**Adjustment of the biaxial strain in the (0001) plane for a chosen maximum zone-centre phonon frequency without LO shift of MoSe2 (P6_3/mmc)**

This section determines the biaxial strain in the (0001) plane at which MoSe2 (P6_3/mmc) has a maximum zone-centre phonon frequency without LO shift of 353.4 cm⁻¹, to within 0.8 cm⁻¹, using PBE+D3(BJ) calculations in VASP. Only a fixed set of settings could be run, namely -3, -1.5, 0, +1.5 and +3 %.

My first calculation was made at 0 % and gave 350.1 cm⁻¹. The value was too low. Since one run alone does not indicate the direction, a second run followed at +3 %, giving 341.0 cm⁻¹. A linear estimate from the last two results puts the target near -1.1 %. I used the closest available setting, -1.5 %, which gave 353.5 cm⁻¹. This is within the tolerance, so the search ended there after three runs.